**Determination of the pressure that yields a prescribed mean nearest-neighbour distance in Sb (R-3m)**

The pressure at which the mean nearest-neighbour distance of Sb (R-3m) reaches 2.9051 Å, within 0.0010 Å, is sought here by calculations with PBEsol in Quantum ESPRESSO. The settings considered here are restricted to 0, 1, 2, 3 and 4 GPa.

A first calculation at 1 GPa gives 2.9180 Å. It is known that pressure usually brings the atoms closer together. With the current value too high, the calculation was therefore repeated at 3 GPa, which yielded 2.9048 Å. With this value, the target of 2.9051 Å is met within the tolerance, so the search was ended after two runs.